## Finding the biaxial strain in the (001) plane that gives AlGaO3 (Cm) the required band gap

To find the biaxial strain in the (001) plane that gives AlGaO3 (Cm) a band gap of 4.79 eV (within 0.01 eV), we ran a series of HSE06@PBE calculations in GPAW. Structural relaxation was done separately, with PBEsol, ahead of the calculations reported here. Keep in mind that the calculations are available at 0, +0.75, +1.5 and +2.25 % and at no other settings.

At 0 %, the result is 5.06 eV. Starting from an extreme setting, the first result was too high. Settings on that side are exhausted by definition, so we move inward to +1.5 %. The result there is 4.89 eV. Fitting a straight line to the last two runs gives about +2.38 %. The nearest available setting, +2.25 %, yields 4.79 eV. This is acceptably close to the target of 4.79 eV, so the search is complete.